At which biaxial strain in the (001) plane does the mean nearest-neighbour distance of SrTiO3 (cubic perovskite) reach 2.1190 Å, within 0.0010 Å? We answer this with PBE calculations in VASP. The choice is limited to -1, 0, +1 and +2 %, the only settings at which runs can be made.

At 0 %, the first result is 2.1339 Å. The current value is too high. Since stretching a crystal usually moves its atoms apart, we choose -1 %, and the result is 2.1190 Å. That is close enough to 2.1190 Å, so we stop.